Among 9 crystals of space group Imma, we look for one with a volume per atom of 22.3 Å³, to within 0.6 Å³. Calculations use PBE in ABINIT, one candidate per run.

The table below gives the known mean atomic mass of every candidate.

| candidate | mean atomic mass (u) |
|---|---|
| TiSnS4 | 49.14 |
| ZrSnS4 | 56.36 |
| CsAlSO | 51.99 |
| SrHfO3 | 62.82 |
| HfSnS4 | 70.91 |
| SrSnO3 | 50.87 |
| Sn | 118.71 |
| BaSrI2F2 | 86.12 |
| ZrPtS4 | 69.09 |

Among crystals of space group Imma, a higher mean atomic mass has mostly gone with a larger volume per atom in earlier results, and this guides which candidate we try.

First up is CsAlSO, which gives 24.6 Å³. The last value is too high. A lower mean atomic mass points to TiSnS4, at 49.14 u, which gives 22.6 Å³. That matches the target within the tolerance. This crystal is the one we were looking for.